The aim is to identify which of 12 crystals of space group P4/mmm has a longitudinal speed of sound of 6.320 km/s, within 0.200 km/s. The longitudinal speed of sound is calculated for one candidate at a time, using SevenNet-0 in SevenNet 0.13.0.

Values of the volume per atom from earlier calculations are available for each candidate and are shown in the table below.

```json
[
  {"candidate": "TaCo6W", "volume per atom (Å³)": 11.907},
  {"candidate": "HfTiCO", "volume per atom (Å³)": 11.193},
  {"candidate": "SnPb3Te4", "volume per atom (Å³)": 34.811},
  {"candidate": "SnPb3Se4", "volume per atom (Å³)": 29.530},
  {"candidate": "SnPb3S4", "volume per atom (Å³)": 26.556},
  {"candidate": "ZrHf2NbN4", "volume per atom (Å³)": 11.746},
  {"candidate": "ZrNbPb2O6", "volume per atom (Å³)": 14.437},
  {"candidate": "TaRhIr2", "volume per atom (Å³)": 15.046},
  {"candidate": "Sr2CoNiO5", "volume per atom (Å³)": 12.773},
  {"candidate": "KSrNb2O6", "volume per atom (Å³)": 13.475},
  {"candidate": "Sr2ScNbO6", "volume per atom (Å³)": 13.780},
  {"candidate": "TiAl2Ag", "volume per atom (Å³)": 16.598}
]
```

Previous calculations on crystals of space group P4/mmm show a tendency for the longitudinal speed of sound to be lower when the volume per atom is larger. This tendency informs the choice of the next candidate. SnPb3Se4 is taken as the first candidate. The calculated longitudinal speed of sound is 2.987 km/s. Being below the target, this result points to a crystal with a smaller volume per atom. ZrHf2NbN4, whose volume per atom is 11.746 Å³, gives 6.235 km/s. This is the crystal that was sought, and the search concludes here.